Finding the biaxial strain in the (0001) plane that gives La2O3 (P-3m1) a chosen strain normal to the plane

Which biaxial strain in the (0001) plane gives La2O3 (P-3m1) a strain normal to the plane of −4.08 %? A deviation of up to 0.40 % is accepted. The strain normal to the plane is calculated with r2SCAN in the unnamed code. Calculations can be done for -3, -1.5, +1.5 and +3 % and for no other setting.

The first setting tried is −3 %. It yields 3.78 %. The value so far is too high. Since a crystal that is stretched in a plane usually gets thinner across it, the next setting is +1.5 %. It gives −1.93 %.

The linear estimate from the last two runs is about +3.2 %. We take +3 %, the nearest available, and obtain −3.90 %. This is within the tolerance. The search ends.